# Which strain along [111] under uniaxial stress gives Ga4Sb3P (P-43m) the maximum zone-centre phonon frequency without LO shift I want

I wanted the strain along [111] under uniaxial stress at which Ga4Sb3P (P-43m) has a maximum zone-centre phonon frequency without LO shift of 236 cm⁻¹, to within 2 cm⁻¹. To find it, I ran CHGNet 0.3.0 in the chgnet package. Runs are possible at -4.5, -3, -1.5 and 0 % and at no other settings.

I started at 0 %, which gives 211 cm⁻¹. Since the starting setting was already an extreme one and the result was too low, I could only move in one direction. The next run, with -3 %, gives 252 cm⁻¹. From a linear estimate over the last two runs, the target should be near -1.8 %. The nearest setting I can use is -1.5 %: 237 cm⁻¹. This lies within the tolerance, which ends the search after three runs.